The question addressed here is at which strain along [0001] under uniaxial stress the effective hole mass of Al3Ga2InN6 (P3m1) reaches 0.780 mₑ, within 0.006 mₑ, and it is answered by PBEsol calculations in VASP 6.6.1. Calculations are available only at -3, -2, -1 and 0 %, so the answer can be given only in terms of these settings.

A first calculation at 0 % gives a value of 0.734 mₑ. The opening run used a setting at the limit of the range, and its value turned out to be too low. This left only one side of the range open, so the search moved on to −2 %, where the value was 0.792 mₑ. The target therefore lies between the results at −2 % and 0 %, so the next run is made at −1 %, between the two, and gives 0.761 mₑ. The search ends without a setting that meets the tolerance. The target of 0.780 mₑ lies between the results at the neighbouring settings −2 % and −1 %, yet neither comes close enough, the nearer being −2 % with 0.792 mₑ. A straight line between the two results would reach the target at about −1.6 %.